### Tuning the density of NaCl (rock salt) by pressure

For NaCl (rock salt), the pressure is sought at which the density equals 2.37 g/cm³ within 0.01 g/cm³. All runs use r2SCAN in VASP. Runs exist for 0, 1, 2, 3 and 4 GPa only.

At 0 GPa, the starting point, the result is 2.23 g/cm³. Given that pressure raises the density, and that the present result is too low, the search continues with 1 GPa. The value there is 2.30 g/cm³. Drawing a straight line through the two latest results puts the target near 2.0 GPa. At 2 GPa, the nearest setting, the result is 2.37 g/cm³. Here the result is close enough to 2.37 g/cm³ to fall within the tolerance, which ends the search.